### PtS (P4_2/mmc): the share of S replaced by Te that gives the wanted volume per atom

For PtS (P4_2/mmc), the share of S replaced by Te giving a volume per atom of 26.18 Å³ (within 0.40 Å³) is determined by a series of PBEsol runs in VASP. Calculations are available for 0, 25, 75 and 100 % only.

A first run at 25 % gives 20.15 Å³. This is too low, and the direction of the required change is not known from one run, so a second run is made at 0 %. It gives 18.30 Å³.

The last step went the wrong way, so 100 %, on the other side, is tried next. It gives 26.12 Å³. The target is thus met within the tolerance after three runs.